Screening films with (10-10) faces for a target surface energy

Of 14 films with (10-10) faces, which reaches a surface energy of 2.044 J/m² (tolerance 0.100 J/m²)? Each candidate is calculated in turn with PET-OMat-S in UPET.

Mean nearest-neighbour distance of each candidate, from earlier calculations:

```
candidate       crystal structure    film  mean nearest-neighbour distance (Å)
LaY(10-10)                   R-3m   5.3 Å                                3.394
Al5Mo(10-10)               P6_322  12.7 Å                                2.712
MgTe(10-10)             NiAs type   7.3 Å                                2.935
WN(10-10)               NiAs type   7.3 Å                                2.138
Ta2VC3(10-10)               P-3m1  10.8 Å                                2.075
NiPt(10-10)                  R-3m   6.2 Å                                2.527
Ni2P(10-10)                 P-62m  10.1 Å                                2.220
FeAuTe2(10-10)              P-3m1   7.2 Å                                2.700
CdS(10-10)               wurtzite  10.9 Å                                2.511
Zn5Au(10-10)                P-62m   4.1 Å                                2.640
Ni2Cu7(10-10)               P-31m   7.5 Å                                2.450
V2C(10-10)              CdI2 type   9.9 Å                                1.999
PtTe2(10-10)            CdI2 type  14.0 Å                                2.683
CoPdSn2(10-10)              P-3m1  10.2 Å                                2.596
```

For films with (10-10) faces, mean nearest-neighbour distance and surface energy have mostly moved in opposite directions in earlier results: a larger mean nearest-neighbour distance, a lower surface energy. Candidates are picked accordingly.

First run on PtTe2(10-10): 0.557 J/m².

Being below the target, this result points to a crystal with a smaller mean nearest-neighbour distance. WN(10-10), whose mean nearest-neighbour distance is 2.138 Å, gives 2.054 J/m².

That matches the target within tolerance. The search ends with this crystal.